Screening crystals that contain palladium by mean nearest-neighbour distance

Question: which of 12 crystals that contain palladium has a mean nearest-neighbour distance of 2.54 Å, within 0.01 Å? We calculate the mean nearest-neighbour distance with PBEsol in Quantum ESPRESSO, one candidate at a time.

The mean atomic mass is known for all candidates. Here it is:

| candidate | structure | mean atomic mass (u) |
|---|---|---|
| CuPd | CsCl type | 85.0 |
| Pd3W2MoSi3 | I4mm | 96.3 |
| CoPd2RuGe2 | P-6m2 | 86.4 |
| Ni3Pd | P6_3/mmc | 70.6 |
| TaPd3 | Cu3Au type | 125.1 |
| Ti2TaNiPd2Ge3 | Amm2 | 85.1 |
| ZnCu3Pd2 | P-3m1 | 78.1 |
| Pd2Si | antifluorite | 80.3 |
| Li2PdSe2 | Immm | 55.6 |
| CdPdF6 | R-3 | 41.6 |
| In2Ag5Au2Pd | Pm | 126.9 |
| LiPd3 | Cu3Au type | 81.5 |

Earlier results for crystals that contain palladium show that those with a higher mean atomic mass mostly have a larger mean nearest-neighbour distance. That guides the choice here.

The first run, for Li2PdSe2, gives 2.47 Å. Too low. So next a crystal with a higher mean atomic mass: Ni3Pd, whose mean atomic mass is 70.6 u. It gives 2.48 Å. Below target. Next is ZnCu3Pd2, with a higher mean atomic mass of 78.1 u. Result: 2.54 Å. That matches the target of 2.54 Å, so this crystal is the one, found after three runs.